We determine, with r2SCAN in VASP, the strain along [100] under uniaxial stress at which Ga2SnTe (I-42d) attains a mean nearest-neighbour distance of 2.6612 Å to within 0.0007 Å. Calculations are available only at -1.5, 0, +1.5 and +3 %.

The run at +3 % returns 2.6658 Å. Because stretching a crystal usually moves its atoms apart, a value that is too high points to +1.5 %. It gives 2.6614 Å. This satisfies the tolerance, and the search is complete after two runs.